Which of these 13 crystals of space group P3m1 has a maximum zone-centre phonon frequency without LO shift of 337.3 cm⁻¹, within 7.0 cm⁻¹? We calculate the maximum zone-centre phonon frequency without LO shift one candidate at a time with PBE+D3(BJ) in the unnamed code.

From previous calculations we know the bulk modulus for every candidate. Here they are:

| candidate | bulk modulus (GPa) |
|---|---|
| NaInBr4 | 26.31 |
| Ti3SeS5 | 44.81 |
| PtSnS4 | 43.50 |
| CeSO | 62.03 |
| ZrNb2SnS8 | 43.19 |
| SiSeS | 44.37 |
| In2SeS | 28.23 |
| In4Se3S | 27.49 |
| Nb2Te3Se | 43.26 |
| SnSeS | 34.70 |
| Ga3InS4 | 32.79 |
| TiSnSeS3 | 38.73 |
| Re2SeS3 | 50.34 |

Previous calculations on crystals of space group P3m1 show a pattern: where the bulk modulus is higher, the maximum zone-centre phonon frequency without LO shift is mostly higher as well. This steers our choice.

We began with Ga3InS4, whose maximum zone-centre phonon frequency without LO shift comes out at 345.0 cm⁻¹.

That is too high, so we moved to a crystal with a lower bulk modulus: In4Se3S, at 27.49 GPa. It gives 258.7 cm⁻¹.

That is too low, so we moved to a crystal with a higher bulk modulus: In2SeS, at 28.23 GPa. It gives 272.0 cm⁻¹.

Here is where things stand: no remaining candidate has a bulk modulus between 28.23 GPa and 32.79 GPa, which is the window the results and the search rule point to. The nearest value we found was 345.0 cm⁻¹, for Ga3InS4. That closes the search.